Calculations with PBE in the unnamed code are used to find the share of Ag replaced by Ni at which the density of Al3Ag2 (P-3m1) matches 5.326 g/cm³, with a tolerance of 0.030 g/cm³. Runs were possible at 0, 25, 50, 75 and 100 % only, and the discussion below is confined to these settings.

As a starting point, the calculation at 0 % gives 5.406 g/cm³. With the initial run placed at the end of the range and its result lying above the target, every remaining candidate setting lies on a single side. Of these, 50 % is taken next, and it gives 5.197 g/cm³.

A straight line through the last two results reaches the target at about 19 %. The nearest available setting is 25 %, which gives 5.317 g/cm³. With this result, the target of 5.326 g/cm³ is met within the tolerance, and the search concludes after three runs.